Which of these 11 crystals that contain sulfur reaches a maximum zone-centre phonon frequency without LO shift of 267.2 cm⁻¹? A miss of up to 7.0 cm⁻¹ is allowed. We compute the maximum zone-centre phonon frequency without LO shift of one candidate after another, using PET-OMat-S in UPET 0.3.1. Below is the volume per atom for each candidate. These values come from earlier calculations.

| candidate | volume per atom (Å³) |
|---|---|
| CdHg5S6 (Pm) | 26.8 |
| ZrPt2SnS8 (C2/m) | 22.3 |
| Zn5Te2S3 (R3m) | 23.8 |
| Ba3Sr3Pb2S2 (P-4m2) | 41.0 |
| KOs2S6 (Fd-3m) | 24.7 |
| CdCuS2 (P3m1) | 21.5 |
| FeS2 (Pnnm) | 13.6 |
| MgHg2S3 (Imm2) | 25.6 |
| SrSiGe2S5 (Cm) | 22.9 |
| IrTeS (Cm) | 21.0 |
| Cu3PS3 (R3c) | 17.7 |

For crystals that contain sulfur, earlier results link volume per atom and maximum zone-centre phonon frequency without LO shift. Where the volume per atom is larger, the maximum zone-centre phonon frequency without LO shift is mostly lower. That steers the search.

1. First up is Cu3PS3, with a result of 414.7 cm⁻¹.
2. That is too high. So we pick a crystal with a larger volume per atom: CdHg5S6, whose volume per atom is 26.8 Å³. It gives 268.4 cm⁻¹.

That matches 267.2 cm⁻¹. The search ends after two runs.